Which biaxial strain in the (0001) plane gives Hf2Ti2C3N (R-3m) the density I wanted

Here the goal is a density of 9.711 g/cm³ for Hf2Ti2C3N (R-3m), to within 0.020 g/cm³, by adjusting the biaxial strain in the (0001) plane. I did the calculations with PBEsol in VASP 6.6.1. I can only run the calculations at -1, 0, +1 and +2 %, so the answer has to come from one of those settings.

My first run was at 0 %, which gives 9.569 g/cm³. So far the value is too low. We know that stretching a crystal usually lowers its density, so the next setting I tried was -1 %. It gave 9.713 g/cm³. Since this is within the tolerance, I ended the search here.